The task is to find, among 13 crystals that contain yttrium, one with a minimum direct gap of 3.41 eV, within 0.20 eV. Candidates are calculated one by one with r2SCAN in VASP. From earlier calculations, the formation energy is known for every candidate. It is listed below.

```
candidate    structure  formation energy (eV/atom)
YSc6GaN8            C2                       -1.87
YGa2N3          P2_1/m                       -0.78
YOF             P4/nmm                       -4.25
YAlP2             P3m1                       -0.88
Y6ScBN8           P2/m                       -1.44
LaYSc2O6           R32                       -3.83
YAl2GaN4         P-42m                       -1.25
YSc2InN4          Cmmm                       -1.54
LaLuY2O6            Pm                       -3.81
Ca2YNbO6            Cc                       -3.30
Y2TaNbO8          Immm                       -3.40
La3Y3Ta2O14         C2                       -3.73
Y6ScInN8          R-3m                       -1.77
```

For crystals that contain yttrium, a higher formation energy mostly goes with a smaller minimum direct gap. We use this to pick the next candidate. Start with LaLuY2O6 (Pm). Result: 4.52 eV. The result is above the target. So the next pick is Ca2YNbO6, with a higher formation energy of -3.30 eV/atom. It gives 3.89 eV. The last result is too high. So a crystal with a higher formation energy is next: YSc6GaN8, with -1.87 eV/atom. It gives 0.73 eV. Summary of the search. Expected range of the formation energy: -3.30 eV/atom to -1.87 eV/atom. Untried candidates in that range: none. Closest result: Ca2YNbO6, with 3.89 eV. The search ends without finding the wanted crystal.